**Finding the biaxial strain in the (001) plane at which CsSb2Se4 (P-1) reaches a target band gap**

For CsSb2Se4 (P-1), the biaxial strain in the (001) plane is sought at which the band gap comes to 1.11 eV, with a tolerance of 0.01 eV. Each run is an r2SCAN calculation in VASP. Before these calculations, all structures were relaxed with PBEsol. Calculations are available only at 0, +1, +2 and +3 %.

Beginning at 0 %, the calculation returns 1.04 eV.

A value that is too low at the extreme setting of the range leaves only one direction open. The search continued with +1 % and obtained 1.11 eV.

This lies within the tolerance, and the search ends after two runs.